**Finding a crystal with a given Debye temperature among crystals that contain lanthanum**

Among 14 crystals that contain lanthanum, the one with a Debye temperature of 178 K is to be found, to within 4 K. The candidates are calculated one at a time in SIESTA with PBEsol. The mean nearest-neighbour distance of each candidate is known from earlier calculations and is listed in the following table.

```
candidate   structure  mean nearest-neighbour distance (Å)
La3InC          Pm-3m                               2.8098
La3Pb      Cu3Au type                               3.5558
LaGe3      Cu3Au type                               3.1083
La2P           I4/mmm                               3.0769
LaAlPbO4         I4mm                               2.1001
La3ZrO          Pm-3m                               2.7160
LaSn3      Cu3Au type                               3.3691
LaZn        CsCl type                               3.1926
La3SnO          Pm-3m                               2.7159
Li2LaPb       Heusler                               3.0593
La3InB          Pm-3m                               2.8504
La3InSi         Pm-3m                               3.0392
La3AlGe         Pm-3m                               3.0571
La3In      Cu3Au type                               3.5409
```

In earlier results for crystals that contain lanthanum, crystals with a larger mean nearest-neighbour distance mostly showed a lower Debye temperature. Candidates are therefore picked with this trend in mind.

To begin with, the Debye temperature of La3ZrO is calculated. It is 255 K. The result lies above the target. For this reason LaZn is taken next, as its mean nearest-neighbour distance is larger (3.1926 Å). A value of 222 K is obtained. The value is too high. The next candidate is therefore La3In, whose mean nearest-neighbour distance of 3.5409 Å is larger, and 188 K is found for it. A larger mean nearest-neighbour distance should bring the value down, so La3Pb is chosen, with 3.5558 Å. Its result is 180 K. This crystal is therefore the one that was looked for, and the search is complete.